## Finding the right share of Pd replaced by Au for the lattice parameter a of Pd (fcc)

We looked for the share of Pd replaced by Au that brings the lattice parameter a of Pd (fcc) to 4.0319 Å, with a tolerance of 0.0100 Å, using PBEsol in Quantum ESPRESSO 7.5. The runs were limited to 0, 25, 50, 75 and 100 %, so no other settings were available to us.

At 25 %, the result is 3.9302 Å. Since this is too low and we do not yet know which way the value changes, we also ran 50 %, which gives 3.9760 Å. The linear estimate from the last two runs is about 81 %. We used 75 %, the nearest available setting, which gives 4.0279 Å. This is close enough to 4.0319 Å, and we are done after three runs.